Search over biaxial strain in the (0001) plane for a chosen maximum zone-centre phonon frequency without LO shift of GaIn3Se3S (P3m1)

Goal: a maximum zone-centre phonon frequency without LO shift of 272.8 cm⁻¹ for GaIn3Se3S (P3m1), within 2.0 cm⁻¹, by adjusting the biaxial strain in the (0001) plane. All runs use r2SCAN+rVV10 in the unnamed plane-wave code. Only the following settings can be used for a run: -3, -1.5, 0, +1.5 and +3 %.

My first run is at 0 % and gives 283.4 cm⁻¹.

The value is above the target. With a single run I cannot tell which direction lowers it, so I try +1.5 % next and get 273.8 cm⁻¹.

The value is within the tolerance, which completes the search in two runs.